# Adjusting thickness of a film with (11-20) faces to reach a set surface energy for Al2TeC (R3m)

This report covers a search for the thickness of a film with (11-20) faces that gives Al2TeC (R3m) a surface energy of 0.81 J/m² within 0.03 J/m², based on PBEsol calculations in the unnamed plane-wave code. The search is confined to 5.4, 9.1, 12.7 and 16.3 Å, since runs are possible at these settings only.

Run 1 at 9.1 Å: 0.53 J/m². This is too low, and the direction is not yet known. A second run at 12.7 Å gives 0.42 J/m². The last step went the wrong way. The next run is on the other side, at 5.4 Å, and gives 0.81 J/m². That meets the target of 0.81 J/m² within the set tolerance, so no further runs are needed.

All runs from this section are given below in order of execution.

```
thickness (Å)  surface energy (J/m²)
9.1                             0.53
12.7                            0.42
5.4                             0.81
```